## Films that contain silicon: a search by work function

Among 12 films that contain silicon, which one has a work function of 3.8 eV, within 0.1 eV? Calculations with PBE in VASP check one candidate at a time.

The mean nearest-neighbour distance of every candidate is known from earlier calculations. Here they are.

```
candidate         crystal structure                     film  mean nearest-neighbour distance (Å)
SmPtSi3(100)                   I4mm                    4.3 Å                                2.576
HfTaSi(010)                    Amm2                    3.5 Å                                2.641
TiTaSi4(110)                   F222                    4.2 Å                                2.514
AlPd4Si3(100)                     –  11 Å, Al at the surface                                2.442
MgSiP2(10-10)                  R-3m                    5.1 Å                                2.400
Fe2SiGe(100)                   P2_1                   13.7 Å                                2.346
ZrHfSi2(010)                 Pmc2_1                    5.3 Å                                2.566
SrZnAlSi2(11-20)               P3m1                    8.3 Å                                2.608
WSi2(001)                    I4/mmm                   15.7 Å                                2.584
HfMoSi(001)                    Pnma                    8.1 Å                                2.581
TiNbSi2(010)                   Immm                    4.5 Å                                2.592
MnSi(001)                     P2_13                    9.0 Å                                2.333
```

For films that contain silicon, those with a larger mean nearest-neighbour distance mostly have a smaller work function. This guides the choice.

Start with WSi2(001). The result is 4.5 eV.

That is too high. So a crystal with a larger mean nearest-neighbour distance is next: HfTaSi(010), with 2.641 Å. It gives 3.8 eV.

This crystal matches the target. The search ends.